# Target shortest interatomic distance of RhAgO2 (R-3m): scan over pressure

The task was to find the pressure at which the shortest interatomic distance of RhAgO2 (R-3m) reached 1.977 Å, within 0.003 Å. This was answered with calculations using PBEsol in the unnamed code. Runs could be carried out only at -2, -1, 0, 0.9, 2.1, 4.5, 9, 15, 22.5 and 30 GPa.

We started at 0 GPa, which gave 2.027 Å. The value at that point was too high. Since pressure usually brings the atoms closer together, the next run used 15 GPa, which gave 1.991 Å. Drawing a straight line through the last two results gave about 20.83 GPa for the target. The run at 22.5 GPa, the nearest possible setting, gave 1.977 Å. This was within the tolerance, and the search ended there.